The task is to find out at which strain along [0001] under uniaxial stress the density of Li4Mg2SnPb (R-3m) equals 4.412 g/cm³, within 0.010 g/cm³, using calculations with PBE in GPAW. The available settings are -3, -1.5, 0, +1.5 and +3 %, and runs can only be done at these values.

We start at 0 % and get 4.346 g/cm³.

Our result is too low, so we need to move the setting. We know that stretching a crystal usually lowers its density. That points us to -1.5 %, which gives 4.408 g/cm³. We have hit the target of 4.412 g/cm³ closely enough, so no more runs are needed. In total the search took two runs.